Calculations with PBEsol in SIESTA tell us at which biaxial strain in its plane the band gap of HfS2 (single layer) equals 1.33 eV within 0.03 eV. Only the settings -1.5, 0, +1.5 and +3 % are available for a run, and the search stays within them.

At 0 %, the first calculation yields 1.08 eV. The result lies below the target, and one run leaves the direction open. We therefore calculate at +1.5 % and find 1.27 eV. We continue in the same direction to +3 %, since the last step did not go far enough. The result is 1.44 eV. Between +1.5 % and +3 %, which sit next to each other among the settings, the result crosses 1.33 eV. Neither value lies within the tolerance, so the search ends without a match. +1.5 % gives the nearest result, 1.27 eV. Interpolating linearly, the target falls at about +2.0 %.